**Finding the right elastic constant C44 among crystals that contain molybdenum**

We look for an elastic constant C44 of 93.5 GPa, within 8.0 GPa, among 9 crystals that contain molybdenum. The elastic constant C44 is calculated with PBEsol in the unnamed plane-wave code, one candidate at a time.

Here is the formation energy of each candidate, as found in earlier calculations.

```
candidate	structure	formation energy (eV/atom)
TaMoC2	P-3m1	-0.13
AlMoN2	P3m1	-0.70
NbMo5	P4/mmm	-0.06
RuMoGe	P-6m2	-0.19
Nb2Mo3N5	P-6m2	-0.82
VAl2Mo5	P-4m2	-0.25
ZrHfMo4N6	P312	-0.91
NbMo2	CdI2 type	-0.09
TiMoN2	P312	-1.18
```

We can lean on earlier results for crystals that contain molybdenum. In those, crystals with a higher formation energy mostly had a lower elastic constant C44. The choice follows this trend. First candidate: ZrHfMo4N6. Its elastic constant C44 is 264.8 GPa. That is too high. So next we pick a crystal with a higher formation energy: NbMo5, at -0.06 eV/atom. It gives 98.7 GPa. The search is over after two runs: this crystal is the one we were looking for.